# Which of the crystals that contain molybdenum has the wanted density

The task is to find, among 14 crystals that contain molybdenum, one with a density of 6.86 g/cm³, give or take 0.07 g/cm³. Each candidate is calculated in turn with MACE-MPA-0+D3(BJ) in MACE. We already know the mean atomic mass of all candidates. Here it is:

| candidate | structure | mean atomic mass (u) |
|---|---|---|
| Mo3Te2S4 | Cm | 75 |
| Mo4SeS7 | Cm | 57 |
| WMoSeS3 | Pm | 76 |
| WMoSe2S2 | Pm | 84 |
| WMoS4 | P-6m2 | 68 |
| MoSeS | R3m | 69 |
| Mo2TeS3 | Imm2 | 69 |
| WMo3Te2Se3S3 | Pm | 88 |
| Mo2TeSe3 | P3m1 | 93 |
| MoSeS | Imm2 | 69 |
| WMo3S8 | Imm2 | 61 |
| WMoS4 | C2/m | 68 |
| W2Mo2Se5S3 | P3m1 | 88 |
| Mo2SeS3 | C2/m | 61 |

Earlier results for crystals that contain molybdenum show a pattern. Those with a higher mean atomic mass mostly have a higher density. That helps steer the search.

We start with W2Mo2Se5S3. The calculation gives 7.45 g/cm³. That is too high, so the next candidate should have a lower mean atomic mass. The choice is WMoSeS3, whose mean atomic mass is 76 u. It gives 6.85 g/cm³. That makes this crystal the answer. It took two runs to find it.